Searching crystals that contain tellurium for the desired volume per atom

Which of 10 crystals that contain tellurium has a volume per atom of 31.14 Å³, within 0.30 Å³? The candidates were calculated one at a time with rev-vdW-DF2 in VASP to answer this.

Known values of the mean atomic mass for all candidates are collected in the following table.

```
candidate           mean atomic mass (u)
PdTe (R-3m)                        117.0
W2Sn2Te5Se3 (P3m1)                 123.3
Ge2SnPbTe5 (P3m1)                  123.2
SnBi2Te2Se2 (R3m)                  135.7
Cr2TeSe (P4mm)                      77.6
Pt2MoTe3Se3 (P3m1)                 122.9
NbReTe4 (P3m1)                     131.6
TaMoTe4 (P-3m1)                    131.2
In3Te4 (C2/m)                      122.1
HfTaSnTe6 (P3m1)                   138.2
```

The choice of candidates was guided by a trend seen earlier for crystals that contain tellurium: where the mean atomic mass is higher, the volume per atom is mostly larger as well. For Ge2SnPbTe5, the first candidate, the calculated volume per atom is 30.27 Å³. Since the result lies below the target, the next candidate has a higher mean atomic mass. It is TaMoTe4, at 131.2 u, and it gives 26.12 Å³. Against the expected trend, the result for TaMoTe4 lies further from the target, a sign that more than the mean atomic mass matters. The search proceeds. As the result falls short of the target, SnBi2Te2Se2, with a higher mean atomic mass of 135.7 u, is calculated next and gives 31.17 Å³. That matches 31.14 Å³ within the tolerance, so this crystal is the one being looked for.